### Zn2GaPN4 (I-4): biaxial strain in the (001) plane required for a given volume per atom

For Zn2GaPN4 (I-4), the biaxial strain in the (001) plane giving a volume per atom of 10.808 Å³, to within 0.010 Å³, was sought through a series of calculations with PBEsol in the unnamed plane-wave code. At no setting other than 0, +1, +2 and +3 % was a run possible.

The run at 0 % came first and gave 10.553 Å³. The value so far was too low. Since stretching a crystal usually gives it more volume, the next run used +1 %, which gave 10.643 Å³.

A linear estimate from the last two runs gave about +2.8 %, and the calculation was therefore made at +3 %, the nearest setting, yielding 10.806 Å³. This was within the tolerance, and the search ended.